### Search over biaxial strain in the (001) plane for a given density of CrAlB3 (Cm)

Which biaxial strain in the (001) plane brings the density of CrAlB3 (Cm) to 4.277 g/cm³, within 0.010 g/cm³? Calculations with PBEsol, done in VASP, settle this. Runs are possible only at -3, -2, -1 and 0 %.

The search starts at 0 %. The result is 4.136 g/cm³. Result so far: too low. From physics, stretching a crystal usually lowers its density. The search therefore continues with -2 %, which gives 4.275 g/cm³. The target 4.277 g/cm³ is met within the tolerance. The search ends here.